### Finding the right shear strain ε_xy for a chosen shortest interatomic distance in ZnCu (CsCl type)

For ZnCu (CsCl type), the aim is a shortest interatomic distance of 2.499 Å, within 0.002 Å. The question is what shear strain ε_xy gets there, and PBEsol calculations in the unnamed plane-wave code answer it. The search is confined to 0, +0.29, +0.57, +0.86, +1.14, +1.43, +1.71 and +2 %, as these are the only settings at which runs can be made.

The search opens at 0 %, with a result of 2.519 Å. With the first run at a limit of the range and its value too high, the remaining candidates all lie on one side. Trying +0.29 % next gives 2.514 Å. Going by a straight line through the last two runs, the target should be near +1.16 %. The nearest setting, +1.14 %, produces 2.500 Å. This lands close enough to the target of 2.499 Å, and the search stops there.